Task: find the thickness of a hydrogen-capped film with (10-10) faces at which the minimum direct gap of GeC (wurtzite) reaches 2.58 eV, within 0.01 eV. We answer this with PBE+D3(BJ) calculations in GPAW. Structure relaxation was a separate step. It used another method, PBE. The available settings are 8.4, 11.3, 14.1 and 16.9 Å. No other values can be used.

Run 1 is at 16.9 Å. We get 2.48 eV.

The first setting was at the edge of the range. Its result is too low. The remaining settings all lie on one side of it. Next comes 11.3 Å, which gives 2.59 eV. This is within the tolerance, so the search ends.